Finding the pressure that gives Li2S (antifluorite) the wanted elastic constant C44

The goal is an elastic constant C44 of 43.30 GPa for Li2S (antifluorite), with a tolerance of 1.00 GPa, and the setting we vary is the pressure. Each run is a PET-OMAD-S calculation in UPET. Runs exist for 0, 5, 10, 15 and 20 GPa. Those are the only settings we can pick from.

The first run, at 0 GPa, gives 31.50 GPa.

So the opening run was at the edge of the range, and it gave too low a value. There is no room to go further out, which means every remaining candidate is on one side. We take 5 GPa next and get 42.74 GPa. This is close enough to the target of 43.30 GPa, and we can stop.